# Candidates among crystals that contain oxygen for a wanted effective hole mass

Here is how I searched 11 crystals that contain oxygen for an effective hole mass of 0.40 mₑ, within 0.10 mₑ. The runs used LDA in SIESTA, one candidate at a time. From earlier calculations, the candidates have the following band gaps.

| candidate | band gap (eV) |
|---|---|
| MgZnW2O8 (P2) | 3.1 |
| Hf2SiSnO8 (I-4m2) | 3.4 |
| SnSiO4 (Cmmm) | 2.0 |
| ZrHfSn2O8 (I-4) | 3.0 |
| In2SiGeO7 (Cm) | 2.4 |
| PbSb2O6 (P-31m) | 1.7 |
| Zn3CdO4 (Pm) | 0.4 |
| TaNO (C2/m) | 2.2 |
| PbTiO3 (cubic perovskite) | 1.5 |
| Zn4SiGeO8 (I-4) | 2.6 |
| Ca2SiO4 (I4/mmm) | 4.2 |

The choice follows a trend seen for crystals that contain oxygen: where the band gap is larger, the effective hole mass is mostly larger too.

I started with Ca2SiO4, which gave 1.09 mₑ. That is too high, so I picked a crystal with a smaller band gap: Hf2SiSnO8, at 3.4 eV. It gave 3.21 mₑ. With Hf2SiSnO8 the result moved the wrong way. So band gap isn't the only factor. I continued from there. A crystal with a smaller band gap is required, as the last value is too high. Zn3CdO4, whose band gap is 0.4 eV, yields 0.33 mₑ. This one fits, so I stopped here.